## Target volume per atom for Rh (fcc): search over share of Rh replaced by Ru

We search for the share of Rh replaced by Ru that brings the volume per atom of Rh (fcc) to 13.292 Å³, allowing 0.020 Å³, using SCAN in VASP. We can run the calculation at 0, 25, 50, 75 and 100 %, but not at any other setting.

We start at 0 % and obtain 13.480 Å³.

Run one was made at the edge of the available settings. Its value was too high, which leaves settings on one side only. Setting 50 % comes next and gives 13.300 Å³. That meets the target of 13.292 Å³ within the tolerance. The search ends after two runs.